## A crystal with the wanted change in volume per atom among cadmium-doped crystals

The question was which of these 13 cadmium-doped crystals has a change in volume per atom of 0.90 %, give or take 0.10 %. I ran the candidates one by one with PET-OMat-S in UPET 0.3.1. From earlier calculations, the candidates have the following distances to the site's neighbours.

| candidate | crystal structure | defect | mean distance to neighbours (Å) |
|---|---|---|---|
| LuY2ScO6 | R3 | Cd-doped, cell of 40 atoms | 2.4134 |
| RbZnF3 | cubic perovskite | Cd-doped, cell of 40 atoms | 2.2337 |
| Ga3In3As5P | Pmm2 | Cd-doped, cell of 24 atoms | 2.6088 |
| SiC | P6_3mc | Cd-doped, cell of 48 atoms | 2.1739 |
| FeNi3 | Cu3Au type | Cd-doped, cell of 32 atoms | 2.6019 |
| Zn2SeS | R3m | Cd-doped, cell of 28 atoms | 2.5870 |
| Au2PbP2 | Cmcm | Cd-doped, cell of 30 atoms | 2.5622 |
| Ti2InC | P6_3/mmc | Cd-doped, cell of 32 atoms | 3.1007 |
| Al2Ga3InP6 | Pmm2 | Cd-doped, cell of 24 atoms | 2.5455 |
| Ag8SnSe6 | Pmn2_1 | Cd-doped, cell of 30 atoms | 2.6869 |
| Al5Mo | R-3c | Cd-doped, cell of 36 atoms | 2.8549 |
| B6Sb5N | P31m | Cd-doped, cell of 36 atoms | 2.1120 |
| MoP2 | Cmc2_1 | Cd-doped, cell of 36 atoms | 2.6656 |

I chose by distance to the site's neighbours. In earlier results for cadmium-doped crystals, crystals with a larger distance to the site's neighbours mostly have a smaller change in volume per atom. First up was Cd-doped Ag8SnSe6. The result was 0.30 %. The value was too low, so the next candidate needed a smaller distance to the site's neighbours. Cd-doped Au2PbP2 has 2.5622 Å. Its result was 0.87 %. That matches 0.90 % within the tolerance. This is the one. It took two runs.